In this example we had 16 crystals that contain potassium and wanted to find one with a mean nearest-neighbour distance of 1.5026 Å, within 0.0600 Å. We calculated the mean nearest-neighbour distance with SevenNet-l3i5+D3(BJ) in SevenNet 0.13.0, one candidate at a time. We already had the mean atomic mass of all candidates, as shown in the table below.

```
candidate            structure  mean atomic mass (u)
KMgF3         cubic perovskite                    24
KCdCO3F                  P-6m2                    33
Rb2KAsF6                 Fm-3m                    40
K3Ta3B2O12               P-62m                    44
RbK2Ta3B2O12              Amm2                    46
KNbSe3                     R3m                    74
KNaSe             half-Heusler                    47
KBe2BO3F2                 R-3c                    17
KNaTa2O6                P4/mmm                    52
KNaNiF4                   I4mm                    28
KBe2BO3F2                  R32                    17
KPH2SeO3                    Cm                    25
KNbS3                      R3m                    46
K3NaSe2                  P-4m2                    50
Rb2KAsCl5F                I4mm                    48
KYS2                      R-3m                    48
```

Among crystals that contain potassium, a higher mean atomic mass had mostly gone together with a larger mean nearest-neighbour distance in earlier results. This pattern helped us decide which candidate to try.

1. As the first candidate we took KNaTa2O6. The result was 2.1514 Å.
2. The result was above the target. We therefore picked KCdCO3F, with a lower mean atomic mass of 33 u, and got 1.7779 Å.
3. Since the value was too high, the next candidate needed a lower mean atomic mass. We took KPH2SeO3 (25 u), which gave 1.5317 Å.

The value lay within the tolerance, so this crystal was the one, and the search was complete after three runs.